At which biaxial strain in the (100) plane does the strain normal to the plane of Sc2Ge2O7 (C2/m) reach 1.281 %, within 0.200 %? We answer this with PBEsol calculations in the unnamed plane-wave code. The available runs cover -1.5, -0.75, +0.75 and +1.5 %, and no other settings.

The calculation at +0.75 % comes out at -0.797 %. We move to -0.75 %, since the value so far is too low and a crystal that is stretched in a plane usually gets thinner across it. This run gives 0.781 %. The linear estimate from the last two runs is about -1.23 %. Of the available settings, -1.5 % is nearest. It gives 1.559 %. None of the available settings works. The results for the neighbouring settings -1.5 % and -0.75 % lie on either side of 1.281 %, each outside the tolerance. The best we can offer is -1.5 %, at 1.559 %. A straight line between the two results gives about -1.23 % for the target.